The aim of this search is an effective electron mass of 0.177 mₑ within 0.030 mₑ among 11 crystals that contain calcium. The effective electron mass of each candidate was calculated individually with PBEsol+D3(BJ) in SIESTA 5.4.2.

Earlier calculations provide the band gap for each candidate, as listed in the following table.

| candidate | structure | band gap (eV) |
|---|---|---|
| Ca4Bi2O | I4/mmm | 0.686 |
| Ca4Te3Se | Pm-3m | 1.535 |
| CaSi6N8 | Imm2 | 2.914 |
| Ca2In2O5 | Ima2 | 1.102 |
| SrCa2P2O8 | R-3m | 5.403 |
| CaMgS2 | P4/mmm | 2.159 |
| BaCaC2O6 | R-3m | 4.298 |
| CaMg2As2 | P-3m1 | 1.134 |
| Ca2MgO3 | P-3m1 | 3.925 |
| Ca3AsPO8 | R3m | 4.246 |
| CaS | rock salt | 2.078 |

Among crystals that contain calcium, a larger band gap has mostly gone with a larger effective electron mass in earlier results, and I chose candidates accordingly.

The first candidate is CaMg2As2, whose effective electron mass comes out as 0.344 mₑ.

To bring the result down, I turned to Ca4Bi2O, which has a smaller band gap of 0.686 eV. Its result is 0.170 mₑ.

That is within the tolerance of the target, and I stopped the search at this crystal.